# Target band gap of GeSnO4 (Cmmm): determination of the required share of Ge replaced by Si

At which share of Ge replaced by Si does the band gap of GeSnO4 (Cmmm) come to 2.2 eV, within 0.1 eV? This is answered by RPBE calculations carried out in VASP. The calculations were based on structures previously relaxed with PBEsol. Only 0, 25, 50, 75 and 100 % are supported as settings for new runs.

The first run, at 75 %, gives 1.9 eV. Since the result is too low and one run does not show the direction, 50 % is tried next. The result is 1.6 eV.

The direction was wrong. A run on the other side, at 100 %, gives 2.2 eV. Since the target is reached within the tolerance, the search is complete.